**Finding the pressure that gives MgNi3C (Pm-3m) a chosen mean nearest-neighbour distance**

Suppose we need the mean nearest-neighbour distance of MgNi3C (Pm-3m) to be 2.038 Å, to within 0.002 Å. At which pressure does that happen? Calculations with r2SCAN in VASP 6.6.1 can tell us. Before you choose, check which settings are available. The calculations exist only for 0, 3, 6, 9 and 12 GPa.

The first calculation, at 0 GPa, gives 2.049 Å. So far the value is too high. Since pressure usually brings the atoms closer together, the next setting should lie on the side this points to, so we try 6 GPa. It gives 2.029 Å.

From the last two runs, a linear estimate puts the target at roughly 3.3 GPa. We take 3 GPa, the nearest available setting, and obtain 2.039 Å. Here the result matches the target of 2.038 Å within the tolerance, and the search ends.